For InAlSb2 (I-42d), the task is to tune the biaxial strain in the (001) plane until the maximum zone-centre phonon frequency without LO shift is 306.7 cm⁻¹, within 0.9 cm⁻¹. Each setting is calculated with PBE+D4 in CP2K 2026.2. We can run the calculation at 0, +1, +2 and +3 %, but not at settings between these values.

The search begins at 0 %, with a result of 313.2 cm⁻¹. The first run already used the setting at the end of the range, and its value came out too high. Only settings on one side remain, so the next run used +2 %, which gave 301.3 cm⁻¹. A linear estimate from the two most recent runs gives about +1.1 %. The nearest available setting is +1 %, which yields 307.2 cm⁻¹. That result falls inside the tolerance, and the search ends after three runs.